The search seeks, among 11 crystals that contain sulfur, one with a Young's modulus of 26 GPa to within 1 GPa, calculating each candidate in turn with PET-MAD-S 1.6+D3(BJ) in UPET.

The formation energy of each candidate, known from earlier calculations, is listed below.

| candidate | structure | formation energy (eV/atom) |
|---|---|---|
| GeSn2Se4S2 | Cm | -0.38 |
| ZrSn3Se3S5 | P1 | -0.81 |
| Cd3HgSe2S2 | Pm | -0.66 |
| ZrSn3Se4S4 | P3m1 | -0.79 |
| Sb6Te4Se4S | Cm | -0.24 |
| ZrHf3Sn4S16 | P2/m | -1.21 |
| BiSb3Te3S3 | Cm | -0.22 |
| Cd2SbPS6 | Cm | -0.48 |
| GeSeS | C2/m | -0.27 |
| Sn2Se3S | P3m1 | -0.47 |
| Bi4TeSe3S2 | Cm | -0.45 |

The choice is guided by earlier results for crystals that contain sulfur, in which the Young's modulus is mostly lower where the formation energy is higher.

Cd2SbPS6 is taken first and gives 43 GPa. The value is too high. BiSb3Te3S3 is calculated next, because its formation energy of -0.22 eV/atom is higher. The result is 26 GPa. This crystal meets the criterion, and the search concludes after two runs.